For Pb6SeS5 (P-3m1), the task is to locate the biaxial strain in the (0001) plane that gives a volume per atom of 27.729 Å³, with a tolerance of 0.030 Å³. The runs are done with CHGNet 0.3.0 in the chgnet package. Runs exist for 0, +1.5, +3 and +4.5 % and for no other settings, so the question has to be answered on this grid.

The search begins at 0 %, where the value is 27.645 Å³. As stretching a crystal usually gives it more volume, and the present value is too low, the search moves towards +3 %. With this setting we obtain 27.960 Å³. From a straight line through the two latest points, the target should lie near +0.8 %. The closest setting available, +1.5 %, yields 27.797 Å³. The search therefore ends without a setting that reaches the target within the tolerance. The results for 0 % and +1.5 %, which sit next to each other in the range, bracket the target of 27.729 Å³, but both lie outside the tolerance. The best we can report is +1.5 %, with 27.797 Å³, and a linear interpolation places the target at roughly +0.8 %.